## A target density of states near the Fermi level among crystals that contain nickel

Among 12 crystals that contain nickel, we look for one with a density of states near the Fermi level of 0.957 states/eV per atom ± 0.040 states/eV per atom. Candidates are calculated one by one with WC in FLEUR. Before these calculations, each structure was relaxed with PBE. For all candidates, the mean atomic mass is already available:

\begin{tabular}{lr}
\hline
candidate & mean atomic mass (u) \\
\hline
Zr2Ni (I4/mcm) & 80 \\
CoNi2Pd (I4/mmm) & 71 \\
VNi2Sn (Heusler) & 72 \\
TiAl2Ni (I4/mmm) & 40 \\
Mn2FeNi (P4/mmm) & 56 \\
Ni2RuGe (Heusler) & 73 \\
CrFeNiPt (P4mm) & 90 \\
Al3NiAg2 (P4/mmm) & 59 \\
ZnNi (P4/mmm) & 62 \\
Al3Ni (I4/mmm) & 35 \\
Fe2Ni3 (I4/mmm) & 58 \\
MnCoNiPd (Pmmm) & 70 \\
\hline
\end{tabular}

In earlier results for crystals that contain nickel, mean atomic masses and densities of states near the Fermi level mostly rise together. A higher mean atomic mass thus suggests a higher density of states near the Fermi level. The search starts with Al3Ni, which gives 0.503 states/eV per atom. Too low, so next a crystal with a higher mean atomic mass: Mn2FeNi, at 56 u. It gives 0.978 states/eV per atom. The search is over: this is the crystal sought. Total: two runs.